Using SIESTA 5.4.2 and PBEsol, the volume per atom is calculated for candidates from a set of 11 crystals that contain vanadium, one at a time, until a value within 0.200 Å³ of 9.683 Å³ is found.

The following table gives the mean atomic mass of every candidate, which is available in advance.

```
candidate     structure  mean atomic mass (u)
VPtSi      half-Heusler                 91.37
V2SeS             P-6m2                 53.23
NbVO4                Pc                 34.64
HfTiV2Si8            Cm                 46.08
VNiSi2Ge2          F222                 51.84
V4CN3             Pm-3m                 32.23
VRh3         Cu3Au type                 89.92
Ti2VC3           I4/mmm                 30.45
BiVO4          I4_1/amd                 53.99
ScVO4            I4_1/a                 26.65
NbVC2              R-3m                 41.97
```

Earlier results for crystals that contain vanadium show that those with a higher mean atomic mass mostly have a larger volume per atom. This guides the choice of candidates.

Run 1, V2SeS: 14.206 Å³. To lower the result, Ti2VC3 is chosen, whose mean atomic mass is lower (30.45 u). Its value is 9.545 Å³. The search is complete: the crystal sought has been identified after two runs.